## MnFeCo3Pd3 (P4mm): finding the biaxial strain in the (001) plane that gives a chosen mean nearest-neighbour distance

Using PBE in Quantum ESPRESSO, I searched for the biaxial strain in the (001) plane that brings the mean nearest-neighbour distance of MnFeCo3Pd3 (P4mm) to 2.5224 Å, within 0.0006 Å. The settings are limited to -0.8, 0, +0.8 and +1.6 %, so any run has to use one of them.

The search began at 0 %, with a result of 2.5259 Å.
The value is too high, and one run alone does not show the direction. A second run at +0.8 % gave 2.5222 Å.
Since this lies within the tolerance, no further runs were needed. The search took two runs in total.
Between the runs, an interpolation puts the exact value of 2.5224 Å at about +0.757 %.